Among 11 bromine-doped crystals that contain selenium, which one reaches a substitution energy of 0.33 eV, within 0.07 eV? We calculate the substitution energy with PBE+D3(BJ) in VASP, candidate by candidate. Previous calculations already give one property for each candidate. That property is the distance to the site's neighbours. The table shows it.

\begin{tabular}{lrrr}
\hline
candidate & crystal structure & defect & mean distance to neighbours (Å) \\
\hline
WMoSeS3 & Pm & Br-doped, cell of 24 atoms & 2.629 \\
Pt2SnSe6 & C2/m & Br-doped, cell of 27 atoms & 2.675 \\
ZnSnSe2 & R3m & Br-doped, cell of 28 atoms & 2.930 \\
HfTaSe4 & P-6m2 & Br-doped, cell of 24 atoms & 2.765 \\
Hf2TeSe2S & P3m1 & Br-doped, +1.2\% biaxial strain in the (0001) plane, cell of 24 atoms & 2.806 \\
HfSn2SeS5 & P3m1 & Br-doped, cell of 36 atoms & 2.860 \\
NbMo3Se4S4 & P3m1 & Br-doped, cell of 36 atoms & 2.599 \\
Ga4TeSe3 & P3m1 & Br-doped, cell of 32 atoms & 2.666 \\
Ga2TeSe & P-6m2 & Br-doped, cell of 32 atoms & 2.672 \\
W4Se5S3 & P3m1 & Br-doped, cell of 36 atoms & 2.634 \\
Sn2TeSeS2 & P3m1 & Br-doped, −2\% biaxial strain in the (0001) plane, cell of 24 atoms & 2.928 \\
\hline
\end{tabular}

We know something from earlier results. In bromine-doped crystals that contain selenium, the substitution energy is mostly lower when the distance to the site's neighbours is larger. The search uses this.

First candidate: Br-doped Pt2SnSe6, with a substitution energy of 0.57 eV. The last result is too high. So the next candidate has a larger distance to the site's neighbours: Br-doped Hf2TeSe2S, at 2.806 Å. It gives 0.43 eV. The linear estimate from the last two results is a distance to the site's neighbours of about 2.900 Å. Among the remaining candidates, Br-doped Sn2TeSeS2 is nearest, with 2.928 Å. The result is -1.23 eV. The last result is too low. So the next candidate has a smaller distance to the site's neighbours: Br-doped HfSn2SeS5, at 2.860 Å. It gives -0.49 eV. The search ends here without a match. From the results so far and the rule that guided the search, the wanted crystal should have a distance to the site's neighbours between 2.806 Å and 2.860 Å. None of the untried candidates has a distance to the site's neighbours in that range. The closest result was that of Br-doped Hf2TeSe2S, at 0.43 eV.